## Crystals of space group Pm that contain phosphorus screened by Young's modulus

The target was a Young's modulus of 92 GPa, within 1 GPa, among 13 crystals of space group Pm that contain phosphorus. Each candidate was calculated separately with GFN1-xTB in tblite 0.8.0. Before the search, the mean nearest-neighbour distance of each candidate was known from earlier calculations. The values were these.

| candidate | mean nearest-neighbour distance (Å) |
|---|---|
| Al4Ga3InAs2P6 | 2.4159 |
| Al4GaInB2P8 | 2.2471 |
| Ga3SbAs3P | 2.4748 |
| Al8As3P5 | 2.3858 |
| In8As3P5 | 2.5888 |
| Ga8Sb2As3P3 | 2.4778 |
| Al2Ga3InAs4P2 | 2.4262 |
| Al4AsP2N | 2.2078 |
| AlGa5As3P3 | 2.4303 |
| In3AsP2 | 2.5867 |
| Ga10SbAsP8 | 2.4471 |
| Ga8As3P5 | 2.4486 |
| AlGa3In2P6 | 2.4305 |

Since earlier results for crystals of space group Pm that contain phosphorus had mostly paired a larger mean nearest-neighbour distance with a lower Young's modulus, this relation was used to pick the next candidate.

In3AsP2 was calculated first and gave 55 GPa. A result that low called for a smaller mean nearest-neighbour distance. The next candidate, Al4GaInB2P8, with a mean nearest-neighbour distance of 2.2471 Å, gave 101 GPa. Since the value was above the target, the search moved to a larger mean nearest-neighbour distance with Al8As3P5, at 2.3858 Å, which gave 88 GPa. The search ended without a match. From the results so far and the rule that guided the search, the wanted crystal was expected to have a mean nearest-neighbour distance between 2.2471 Å and 2.3858 Å, but none of the untried candidates fell in that range. The closest result was that of Al8As3P5, at 88 GPa.